At which pressure does ZrTi3Nb2N6 (P3m1) reach a lattice parameter c of 14.95 Å, within 0.01 Å? We answer this with PET-OMAD-S calculations in UPET. Runs can only be done at 0, 4, 8 and 12 GPa.

The first run, at 8 GPa, gives 15.00 Å. So far the result is too high. Given that pressure usually shortens the lattice parameters, 12 GPa is the natural next step, and it gives 14.95 Å. That is close enough to the target of 14.95 Å, and the search stops here.